The task is to find the biaxial strain in the (0001) plane at which the mean nearest-neighbour distance of TaWS4 (P-6m2) reaches 2.4305 Å, within 0.0010 Å. This is determined by calculations with PBE+D3(BJ) in GPAW. Runs are limited to -2, -1, 0, +1 and +2 %.

A first calculation at 0 % yields 2.4368 Å.

The last value is too high. Because stretching a crystal usually moves its atoms apart, the search moves to -2 %. The result there is 2.4235 Å.

A linear estimate from the last two points puts the target near -0.9 %. The run at -1 %, the closest available setting, gives 2.4299 Å.

The deviation from the target is within the tolerance, which ends the search.